Below, the biaxial strain in the (0001) plane is varied for KNbO3 (R3m) until its minimum direct gap lies within 0.01 eV of 3.49 eV. The calculations were done in VASP with PBE. Results can be looked up for the settings -0.8, 0, +0.8 and +1.6 %, but not for any intermediate setting.

At 0 %, the first run gives 3.36 eV. The result is below the target. A single run does not tell us the direction, so a second one follows at +1.6 %, giving 3.49 eV. The result lies within the tolerance, and no further runs are needed.